### Screening crystals of three elements for a given minimum direct gap

The aim is to find, among 12 crystals of three elements, one with a minimum direct gap of 4.299 eV to within 0.100 eV. Each candidate is calculated in turn with HSE06 in the unnamed plane-wave code. Before these calculations, all structures were relaxed with a different method, PBEsol.

For every candidate, the mean atomic mass is known beforehand and given below.

```
candidate  structure  mean atomic mass (u)
Ti2SnO6         C222                  34.5
ZrGeO4        P2_1/c                  38.0
HfTiO4        P2_1/c                  48.4
Si3CO8          P3m1                  18.7
V2CdO6          C2/m                  34.5
InHO2           Pa-3                  37.0
HfTiO4        P4/mmm                  48.4
FeAsS         P2_1/c                  54.3
ZrSiO4         P-3m1                  30.6
Pb2SeS          P3m1                 131.4
CoAgO2      P6_3/mmc                  49.7
Al4GaSb5         R3m                  78.6
```

In earlier results for crystals of three elements, the mean atomic mass and the minimum direct gap mostly moved in opposite directions, with a higher mean atomic mass matching a smaller minimum direct gap. This informs which candidate comes next.

The calculation for Pb2SeS, the first candidate, yields a minimum direct gap of 1.629 eV. The result falls short of the target. We move to a lower mean atomic mass and take Al4GaSb5 (78.6 u), which yields 1.385 eV. Against the rule of thumb, Al4GaSb5 took the value further from the target. The mean atomic mass alone does not decide the outcome, and we go on. To raise the value, the next candidate has a lower mean atomic mass. This is ZrSiO4 at 30.6 u, giving 5.327 eV. Linear estimate from the last two results: a mean atomic mass of about 43.1 u. The nearest remaining candidate, ZrGeO4 at 38.0 u, gives 4.313 eV. The result is close enough to 4.299 eV, and this crystal completes the search.